We looked for the biaxial strain in the (001) plane at which the density of Si3Ge2C3 (Cmm2) comes to 3.81 g/cm³, give or take 0.01 g/cm³. All runs were done with GFN1-xTB in tblite. Keep in mind that results exist only at -1.5, -0.75, 0, +0.75 and +1.5 %.

The search begins at 0 %, with a result of 3.87 g/cm³.

So far the result is too high. We know that stretching a crystal usually lowers its density, so the search moves to +1.5 %. That run gives 3.81 g/cm³.

With 3.81 g/cm³ at +1.5 %, the target of 3.81 g/cm³ is met after two runs.